## Determination of the pressure at which TiC (rock salt) attains a specified lattice parameter a

Calculations with MEAM in LAMMPS are carried out at several values of the pressure until the lattice parameter a of TiC (rock salt) lies within 0.003 Å of 4.369 Å. Calculations are available at the following settings only: 0, 3, 6 and 9 GPa.

A first run at 0 GPa gives 4.420 Å. It is known that pressure usually shortens the lattice parameters. With the current value too high, the appropriate next setting is therefore 3 GPa, giving 4.402 Å. Linear estimation from the last two runs suggests 8.5 GPa. Taking the nearest available setting, 9 GPa, one obtains 4.369 Å. This falls within the tolerance of the target, so the search ends.